### Searching single layers for a given minimum direct gap

Which of 13 single layers has a minimum direct gap of 0.536 eV, within 0.050 eV? I worked through them one at a time with SCAN calculations in GPAW. I collected the mean nearest-neighbour distance of the candidates from earlier calculations in this table:

```
candidate  mean nearest-neighbour distance (Å)
PtS2                                    2.3764
ZnAl2S4                                 2.2541
ZnAl2Se4                                2.3902
GaSe                                    2.4487
HgSnSe2                                 2.6020
GeSb2Te4                                2.9587
InSe                                    2.6421
InTe                                    2.7955
GaS                                     2.3432
HfSe2                                   2.6640
GaTe                                    2.5453
InSnBiSe4                               2.8458
CdSnSe2                                 2.6218
```

In earlier results for single layers, the ones with a larger mean nearest-neighbour distance mostly had a smaller minimum direct gap, which is what I used here.

First I calculated PtS2 and got 2.328 eV. With the value too high, the next candidate is InSnBiSe4, with a larger mean nearest-neighbour distance (2.8458 Å). It yields 1.166 eV. This is too high, so a crystal with a larger mean nearest-neighbour distance is next: GeSb2Te4, with 2.9587 Å. It gives 0.535 eV. This crystal is the one I was searching for.